Among 9 crystals that contain sulfur, one with a cohesive energy of 3.93 eV/atom to within 0.04 eV/atom is sought. Each candidate in turn is calculated with r2SCAN in VASP.

Earlier calculations give the mean nearest-neighbour distance of each candidate, as listed below.

| candidate | structure | mean nearest-neighbour distance (Å) |
|---|---|---|
| CuBS2 | I-42d | 2.026 |
| ZnCdSeS | Pmm2 | 2.436 |
| MgCdSeS | Pmm2 | 2.512 |
| SnSeS | I2_12_12_1 | 2.459 |
| AlCuS2 | R-3m | 2.202 |
| SnS2 | I-42d | 2.411 |
| MgS | NiAs type | 2.601 |
| In2TeS4 | I4/m | 2.528 |
| Ga2S3 | Imm2 | 2.249 |

Among crystals that contain sulfur, a larger mean nearest-neighbour distance has mostly gone together with a lower cohesive energy in earlier results, and the choice of candidates follows this trend.

1. The calculation for the first candidate, CuBS2, yields 4.44 eV/atom.
2. The value exceeds the target, so the search moves to a larger mean nearest-neighbour distance, taking Ga2S3 (2.249 Å). Its result is 3.71 eV/atom.
3. A linear estimate from the last two results places the target near a mean nearest-neighbour distance of 2.182 Å. The closest remaining candidate is AlCuS2, at 2.202 Å, which yields 4.19 eV/atom.

Taken together, the results and the rule that guided the search place the wanted crystal at a mean nearest-neighbour distance between 2.202 Å and 2.249 Å. None of the candidates not yet computed falls in this interval, so the search ends without a match. The closest result is that of Ga2S3, at 3.71 eV/atom.